### Screening of crystals of space group Pm that contain silicon for bulk modulus

The search seeks, among 14 crystals of space group Pm that contain silicon, one with a bulk modulus of 191 GPa to within 2 GPa, calculating each candidate in turn with PET-OMat-S in UPET 0.3.1.

For each candidate, the volume per atom from earlier calculations is as follows.

```
candidate      volume per atom (Å³)
Pd3PtSi3Ge                     15.6
HfTiNb2Si4                     15.7
Zr3HfSi4                       17.6
PdPt3SiGe3                     16.4
Zr3NiSi4                       16.6
ZrTi3Si4                       15.7
Ni3PdSi2Ge2                    13.7
ZrSi7Ge3C5                     13.7
Si5Ge6Sn                       23.1
PdPt3Si4                       15.3
Co3IrSi4                       12.4
Ti2PtIrSi4                     14.7
Ti3CoNi4Si4                    12.7
CoNi2PtSi2Ge2                  13.6
```

Earlier results for crystals of space group Pm that contain silicon show that those with a larger volume per atom mostly have a lower bulk modulus, which guides the choice of candidates.

HfTiNb2Si4 is taken first and gives 167 GPa. To raise the result, CoNi2PtSi2Ge2, with a smaller volume per atom of 13.6 Å³, is calculated next: 156 GPa. Contrary to the rule of thumb, CoNi2PtSi2Ge2 departs further from the target, showing that volume per atom does not decide alone. Since the value is too low, Co3IrSi4 follows, with its smaller volume per atom of 12.4 Å³. The result is 191 GPa. This crystal meets the criterion, and the search concludes after three runs.